# Selection of a crystal of prescribed ionisation energy from films that contain tellurium

Which of 11 films that contain tellurium has an ionisation energy of 5.08 eV (tolerance 0.05 eV)? Candidates are evaluated sequentially with PBE in GPAW. Structural relaxation was performed with PBEsol before the property calculations.

From earlier calculations, the candidates have the following band gaps:

<table>
<tr><th>candidate</th><th>crystal structure</th><th>film</th><th>band gap (eV)</th></tr>
<tr><td>AlCuTe2(110)</td><td>I-42d</td><td>8.5 Å</td><td>0.873</td></tr>
<tr><td>Sb2Te2Se(010)</td><td>C2/m</td><td>4.2 Å</td><td>1.261</td></tr>
<tr><td>Zn2TeS(11-20)</td><td>R3m</td><td>4.0 Å</td><td>2.938</td></tr>
<tr><td>WTeO6(10-10)</td><td>R-3</td><td>5.9 Å</td><td>1.790</td></tr>
<tr><td>Ge2TeS(11-20)</td><td>R3m</td><td>4.0 Å</td><td>0.962</td></tr>
<tr><td>CdTe(10-10)</td><td>wurtzite</td><td>7.9 Å</td><td>1.513</td></tr>
<tr><td>CsInTe3(010)</td><td>P2_1/c</td><td>13.3 Å</td><td>1.224</td></tr>
<tr><td>Mg2Zn2Te3S(010)</td><td>Cm</td><td>6.4 Å</td><td>2.035</td></tr>
<tr><td>Bi3SbTe4Se2(010)</td><td>Cm</td><td>8.6 Å</td><td>0.409</td></tr>
<tr><td>ZnTe(110)</td><td>zinc blende</td><td>13.0 Å</td><td>1.784</td></tr>
<tr><td>Pb3TeSe2(110)</td><td>I4/mmm</td><td>9.3 Å</td><td>0.547</td></tr>
</table>

Previous results for films that contain tellurium establish a tendency for the ionisation energy to be higher where the band gap is larger. The search makes use of this.

1. Initial candidate: Pb3TeSe2(110), with 4.31 eV.
2. The result is too low. Next is a crystal with a larger band gap: Ge2TeS(11-20), with 0.962 eV. It gives 4.89 eV.
3. From a linear fit to the last two results, the target corresponds to a band gap near 1.098 eV. CsInTe3(010), at 1.224 eV, is calculated next: 4.22 eV.
4. Contrary to the rule, the result for CsInTe3(010) is further from the target. Band gap therefore does not fully control the result. Since the result is too low, the next choice is ZnTe(110), with a larger band gap of 1.784 eV. The calculation gives 5.11 eV.

This crystal is therefore identified as the one sought, and no further candidates are examined.